Which of the 12 crystals that contain lead has a minimum direct gap of 2.6 eV, give or take 0.1 eV? I checked one candidate at a time with TPSS calculations in VASP. Relaxation of the structures was done earlier, with PBEsol. Each candidate's mean atomic mass was known in advance:

| candidate | structure | mean atomic mass (u) |
|---|---|---|
| HfTiPb2O6 | P4/mmm | 74 |
| PbSeO4 | C2/c | 58 |
| TaAlPb2O6 | P4/mmm | 72 |
| Ba2ZrPbO6 | P4/mmm | 67 |
| TiSnPb2O6 | P4/mmm | 68 |
| CaZr2PbO6 | Pmm2 | 53 |
| YbPbS2 | R-3m | 111 |
| YbPbSe2 | R-3m | 135 |
| ScPb2SbO6 | Fm-3m | 68 |
| SrSn2PbO6 | P4/mmm | 63 |
| YbPbTe2 | R-3m | 159 |
| Ba3Ta4Pb3S16 | C2/m | 87 |

For crystals that contain lead, previous results suggest that the mean atomic mass and the minimum direct gap mostly move in opposite directions. Candidates with a higher mean atomic mass should therefore have a smaller minimum direct gap, and I chose on that basis. YbPbSe2 came first and gave 1.3 eV. That is too low, so the next candidate needed a lower mean atomic mass: HfTiPb2O6, with 74 u. It gave 2.3 eV. Drawing a straight line through the last two points suggests a mean atomic mass of roughly 56 u. The closest remaining candidate is PbSeO4, at 58 u, which gave 3.6 eV. With the result too high, TaAlPb2O6 came next because of its higher mean atomic mass (72 u). It gave 1.5 eV. Too low, so I picked Ba2ZrPbO6, whose mean atomic mass of 67 u is lower. Its result was 1.0 eV. With Ba2ZrPbO6, the value went the wrong way despite the rule of thumb. The mean atomic mass evidently isn't the whole story. Since the result was too low, I moved to a crystal with a lower mean atomic mass, SrSn2PbO6 (63 u), and got 2.6 eV. Since this is within the tolerance, this crystal is the answer, found after six runs.